Question: at what share of Si replaced by Sn does the shear modulus of Si (diamond) reach 21 GPa, within 2 GPa? I answered this with PBEsol calculations in VASP 6.6.1. Only 0, 37.5, 50, 75 and 100 % can be run, and nothing in between.

A first run at 0 % yields 62 GPa.

Result of the first run is too high, and it was taken at the outermost setting. The search therefore continues on the only side left, with 50 %, giving 38 GPa.

From a linear estimate the target lies at about 85 %, so next is 75 %, the closest available. It gives 27 GPa.

Fitting a line through the last two results puts the target near 89 %. I ran the nearest setting, 100 %: 22 GPa.

That is close enough to 21 GPa to be within the tolerance, so no further runs are needed.

For reference, here are the runs in the sequence they were done.

| share replaced (%) | shear modulus (GPa) |
|---|---|
| 0 | 62 |
| 50 | 38 |
| 75 | 27 |
| 100 | 22 |